Among 8 crystals of space group I4mm, which one has a band gap of 2.33 eV, to within 0.09 eV? Each candidate is calculated in turn with PBE, using PySCF 2.15.1. The geometries come from an earlier relaxation with PBEsol. We already know the mean atomic mass of all the candidates. The values are listed below.

| candidate | mean atomic mass (u) |
|---|---|
| LaIn2SiGe | 94 |
| ZrTiPb2O6 | 65 |
| EuIn2SiGe | 96 |
| Pb3TeSeS | 143 |
| Li2PCN | 14 |
| Li2TaNbO6 | 38 |
| ZrTiSn2O6 | 47 |
| SnPb2TeSe2 | 136 |

To guide the choice, we rely on earlier results for crystals of space group I4mm: where the mean atomic mass is higher, the band gap is mostly smaller. First, ZrTiSn2O6 is calculated, giving a band gap of 1.47 eV. This is too low, so the next candidate should have a lower mean atomic mass: Li2PCN, with 14 u. It gives 2.36 eV. This crystal meets the requirement, so no further candidates need to be checked.